The aim is to identify, among 13 crystals of two elements, a crystal whose density is 3.147 g/cm³ within 0.100 g/cm³. Candidates are calculated sequentially with r2SCAN0, using VASP. The mean atomic mass of each candidate is already known and is listed below.

| candidate | structure | mean atomic mass (u) |
|---|---|---|
| CaSe | rock salt | 59.5 |
| AgI | zinc blende | 117.4 |
| AgBr | rock salt | 93.9 |
| CaO | P6_3/mmc | 28.0 |
| GaSb | zinc blende | 95.7 |
| K2S | antifluorite | 36.8 |
| KI | rock salt | 83.0 |
| CdTe | zinc blende | 120.0 |
| ZrSe2 | CdI2 type | 83.1 |
| KBr | rock salt | 59.5 |
| NaI | CsCl type | 74.9 |
| CsI | CsCl type | 129.9 |
| SrCl2 | fluorite | 52.8 |

Within crystals of two elements, earlier results associate a higher mean atomic mass mostly with a higher density, which guides the choice.

The first calculation, for CaO, gives 2.845 g/cm³.

Since the value falls short of the target, the search moves to a higher mean atomic mass and takes K2S (36.8 u). Its result is 1.803 g/cm³.

For K2S, the result departs from the target instead of approaching it. This indicates that the mean atomic mass does not account for everything. The search continues nonetheless. With the value too low, the next choice is CaSe, whose mean atomic mass of 59.5 u is higher. The calculation gives 3.782 g/cm³.

Joining the two latest results by a straight line gives a mean atomic mass of roughly 52.2 u for the target. Among those left, SrCl2, with 52.8 u, lies nearest. Its result is 3.101 g/cm³.

SrCl2 meets the target with 3.101 g/cm³, after four runs.